### Selecting by minimum direct gap from a set of crystals that contain antimony

Calculations with HSE06@PBE in GPAW, one candidate at a time, are used to find which of 13 crystals that contain antimony has a minimum direct gap of 3.529 eV, within 0.100 eV. A relaxation with PBEsol preceded these calculations and provided the crystal structures.

For each candidate, the mean atomic mass is known in advance. It is listed here.

```json
[
  {"candidate": "AlB5Sb6", "structure": "Cm", "mean atomic mass (u)": 68},
  {"candidate": "InAlSb2", "structure": "Pmn2_1", "mean atomic mass (u)": 96},
  {"candidate": "Al6SbAs5", "structure": "P31m", "mean atomic mass (u)": 55},
  {"candidate": "InAlSb2", "structure": "Cm", "mean atomic mass (u)": 96},
  {"candidate": "BaTaSbO6", "structure": "P312", "mean atomic mass (u)": 60},
  {"candidate": "K3SbO3", "structure": "I-43m", "mean atomic mass (u)": 41},
  {"candidate": "CsNb2SbO7", "structure": "P4/mmm", "mean atomic mass (u)": 50},
  {"candidate": "K4BeSb2", "structure": "R-3m", "mean atomic mass (u)": 58},
  {"candidate": "TaSbO5", "structure": "Amm2", "mean atomic mass (u)": 55},
  {"candidate": "BaCa2Sb2", "structure": "Cmc2_1", "mean atomic mass (u)": 92},
  {"candidate": "CdSbS2Br", "structure": "C2/m", "mean atomic mass (u)": 76},
  {"candidate": "Ge2BiSbTe5", "structure": "Cm", "mean atomic mass (u)": 124},
  {"candidate": "CaBe2Sb2", "structure": "P-3m1", "mean atomic mass (u)": 60}
]
```

Among crystals that contain antimony, a higher mean atomic mass mostly goes with a smaller minimum direct gap, according to earlier results. This helps us choose the next candidate.

Our first choice is CsNb2SbO7, which gives 3.844 eV. We are above the target, so we move to TaSbO5, with a higher mean atomic mass of 55 u. Its result is 3.585 eV. Since this crystal meets the target, the search is finished after two runs.